The task is to find a Young's modulus of 68.74 GPa, within 10.00 GPa, among 11 crystals of space group P-6m2. Candidates are calculated one at a time using PET-OMAD-S in UPET. Known values of the formation energy, from earlier calculations, are as follows:

| candidate | formation energy (eV/atom) |
|---|---|
| Ta6AlSnC4 | -0.57 |
| Mo2SiC | -0.24 |
| Zr3WN4 | -1.50 |
| TiNbAlC | -0.69 |
| W4MoN5 | -0.35 |
| Ag6RhIr | 0.34 |
| LuMg6Hf | 0.08 |
| Mg7Zn | 0.00 |
| CaMg14Ta | 0.12 |
| ScAl2Sb3 | -0.28 |
| Zr3HfN4 | -1.93 |

Candidates are chosen using a trend seen in earlier results for crystals of space group P-6m2. Those with a higher formation energy mostly show a lower Young's modulus.

The first result, for Zr3WN4, is 354.89 GPa. To bring the value down, the next candidate has a higher formation energy. This is LuMg6Hf at 0.08 eV/atom, giving 70.71 GPa. With this, the crystal that was looked for is found.